This search covers 10 crystals of space group C2. It looks for a minimum direct gap of 4.5 eV, within 0.2 eV. Each run is an LAK calculation in VASP for a single candidate. Before these calculations, all structures were relaxed with PBE. The candidates and their known mean atomic masses are as follows.

```
candidate	mean atomic mass (u)
NaGaP2S7	34.46
LuYSi2O7	39.28
YScTa2O8	51.98
Cu4SiCO6	32.52
Sn3Pb2C5	83.06
Pb6Te3Se2S	151.33
Y2TaNbO8	48.30
InB3O6	24.32
Si2GeO6	24.98
SiO2	20.03
```

Earlier results cover crystals of space group C2. Within this group, the minimum direct gap is mostly smaller when the mean atomic mass is higher. This trend guides the next choice.

First, Pb6Te3Se2S is tried. Its minimum direct gap is 1.1 eV. The last result is too low. A crystal with a lower mean atomic mass is next. This is Sn3Pb2C5, with a mean atomic mass of 83.06 u. It gives 0.2 eV. Sn3Pb2C5 did not bring the result closer. The mean atomic mass is only a rough guide. Since the value is too low, SiO2 follows. Its mean atomic mass of 20.03 u is lower. The calculation gives 6.2 eV. By a straight line through the last two points, the target needs a mean atomic mass of about 37.89 u. Of the remaining crystals, LuYSi2O7 is closest with 39.28 u. It yields 5.2 eV. The target should lie near a mean atomic mass of 52.76 u, by a straight line through the last two results. YScTa2O8 has 51.98 u, the nearest value left. The calculation gives 4.6 eV. Its value meets the target of 4.5 eV within the tolerance. The search stops with this crystal.